Using PBE in VASP, we determine at which pressure the minimum direct gap of TlReS4 (I4_1/amd) comes to 0.875 eV, within 0.020 eV. The data set covers the settings 0, 1, 2 and 3 GPa and no others.

The first run, at 0 GPa, gives 1.123 eV.
The search began at one boundary of the settings, where the value proved too high. Moving to the only side left, it tries 2 GPa and finds 0.886 eV.
With 0.886 eV at 2 GPa, the target is met, and we stop after two runs.